Calculations with PBEsol in VASP are used to answer one question: at which pressure does YTaO4 (P-4m2) reach a density of 8.387 g/cm³, within 0.010 g/cm³? The choice is restricted. Runs are possible at 0, 2, 4 and 6 GPa, and not at values in between.

We start at 0 GPa. The result is 8.217 g/cm³. Here the result is too low. Since pressure raises the density, we can tell where to look rather than guess. The next run uses 4 GPa, and it yields 8.386 g/cm³. That is close enough to 8.387 g/cm³, and we can stop here.